The target is a density of 1.5 g/cm³ for LiHg (CsCl type). A deviation of up to 0.4 g/cm³ is acceptable. We change the share of Hg replaced by Mg and calculate with MACE-MPA-0 in MACE. Keep in mind that only a few settings are available. They are 0, 25, 50, 75 and 100 %.

Let us start with 0 %. The result is 9.3 g/cm³.
The first run sat at one end of the range of settings, and its result came out too high. That leaves settings on one side only. The next run, at 50 %, gives 5.3 g/cm³.
A linear estimate from the last two runs points to about 98 %. We cannot use that exact value. The closest setting is 100 %, and it gives 1.3 g/cm³.
This is within the tolerance. So the search stops here.

Let us gather all the runs in one place. The table below shows them in the order they were made.

```
share replaced (%)  density (g/cm³)
0                               9.3
50                              5.3
100                             1.3
```